We look for a crystal with a minimum direct gap of 2.621 eV, give or take 0.100 eV, among 13 crystals that contain nitrogen. The calculations use RPBE in GPAW 26.7.0 and are done for one candidate at a time. The structures were not relaxed with the same method: that step was done earlier with PBE. We already know the mean atomic mass of all candidates:

| candidate | mean atomic mass (u) |
|---|---|
| Sc2InN3 (P-3m1) | 41 |
| Y3Al3Ga2N8 (P3m1) | 37 |
| AlGaInN3 (P3m1) | 42 |
| AlGa5N6 (P31m) | 38 |
| GaInN2 (R3m) | 53 |
| GaAlN2 (R3m) | 31 |
| Ge3N4 (P6_3/m) | 39 |
| HfSiGe2N4O2 (P1) | 44 |
| AlB5N6 (P31m) | 14 |
| YScAlInN4 (Cm) | 41 |
| Si3Ge3N8 (R3) | 30 |
| Al5BN6 (P3m1) | 19 |
| Ga3In4BN8 (Pm) | 49 |

For crystals that contain nitrogen, earlier results suggest that the minimum direct gap tends to be smaller when the mean atomic mass is higher. We let this guide the search.

A calculation for GaInN2 comes first and yields 0.151 eV. The value falls short, which points to a crystal with a lower mean atomic mass. For Y3Al3Ga2N8 (mean atomic mass 37 u) the calculation yields 1.941 eV. From a straight line through the last two results we estimate a mean atomic mass of 31 u. The nearest candidate left is GaAlN2, with 31 u, giving 2.627 eV. The result fits the target of 2.621 eV, so this is the crystal we wanted. In all, the search took three runs.